### Which biaxial strain in the (0001) plane brings Mg2SiSnO6 (R3) to the desired minimum direct gap

Using PBE in VASP, I searched for the biaxial strain in the (0001) plane at which the minimum direct gap of Mg2SiSnO6 (R3) equals 3.5 eV, within a tolerance of 0.1 eV. Please keep in mind that the runs are restricted to -1.5, 0, +1.5 and +3 %.

The calculation at −1.5 %, the first of the series, gave 3.7 eV.

With the extreme setting of the first run giving too high a result, every remaining candidate lay on a single side of it. Of these, +1.5 % was tried next, and the calculation returned 3.2 eV.

A linear estimate from the last two runs places the target at about −0.3 %. I ran the nearest available setting, 0 %, and obtained 3.5 eV.

With this result the target is met within the tolerance, after three runs.

The runs described above are listed below in the order in which they were made.

```
strain (%),minimum direct gap (eV)
-1.5,3.7
1.5,3.2
0,3.5
```